## Searching among crystals that contain antimony for a target minimum direct gap

This section identifies a crystal among 9 crystals that contain antimony whose minimum direct gap equals 0.533 eV within 0.009 eV. Each candidate is calculated in turn with WC in FLEUR. A preceding relaxation with rev-vdW-DF2 provides the crystal structures used here.

All candidates come with a known mean atomic mass, given in the following table.

| candidate | structure | mean atomic mass (u) |
|---|---|---|
| YGeSb3Te7 | P3m1 | 118.3 |
| ScGeSb3Te7 | P3m1 | 114.7 |
| SnBiSbTe4 | R3m | 137.1 |
| ScGe2SbTe5 | P3m1 | 105.6 |
| AlGe2SbSe5 | P3m1 | 76.5 |
| Ge2BiSbTe5 | P3m1 | 123.8 |
| Ge2Sb2Te5 | P-3m1 | 114.1 |
| GeBiSb3Te7 | P3m1 | 128.3 |
| GeSb2Te3Se | R3m | 111.1 |

The choice of candidates follows a trend seen in earlier results for crystals that contain antimony. In these, a higher mean atomic mass usually comes with a smaller minimum direct gap.

For ScGeSb3Te7, the first candidate, the calculation gives 0.427 eV.

To bring the value up, we move to ScGe2SbTe5, which has a lower mean atomic mass (105.6 u). Its result is 0.432 eV.

This is too low, so we turn to a crystal with a lower mean atomic mass: AlGe2SbSe5, with a mean atomic mass of 76.5 u, gives 0.532 eV.

With this result inside the tolerance, the search identifies this crystal and concludes after three runs.